Aim: to find which of 9 crystals of space group I-42m has a minimum direct gap of 0.475 eV, within 0.100 eV. The minimum direct gap is calculated with HSEsol in VASP, one candidate at a time. The structures used here come from an earlier relaxation carried out with r2SCAN.

Below is the known mean atomic mass of every candidate.

<table>
<tr><th>candidate</th><th>mean atomic mass (u)</th></tr>
<tr><td>CdAg2GeTe4</td><td>114</td></tr>
<tr><td>KTi2BiO6</td><td>44</td></tr>
<tr><td>MgAg2SnTe4</td><td>109</td></tr>
<tr><td>MgAg2SnS4</td><td>61</td></tr>
<tr><td>ZnCu2GeSe4</td><td>73</td></tr>
<tr><td>KGe2BiO6</td><td>49</td></tr>
<tr><td>Cu2HgSiTe4</td><td>108</td></tr>
<tr><td>KHf2BiO6</td><td>70</td></tr>
<tr><td>Ag2HgSiTe4</td><td>119</td></tr>
</table>

Among crystals of space group I-42m, earlier calculations indicate that a higher mean atomic mass usually goes with a smaller minimum direct gap, and the search is guided accordingly.

The first candidate is MgAg2SnTe4, and its minimum direct gap comes out at 0.733 eV.

Too high. Moving to a higher mean atomic mass, the search takes CdAg2GeTe4, whose mean atomic mass is 114 u, and obtains 0.434 eV.

CdAg2GeTe4 meets the target of 0.475 eV with 0.434 eV, after two runs.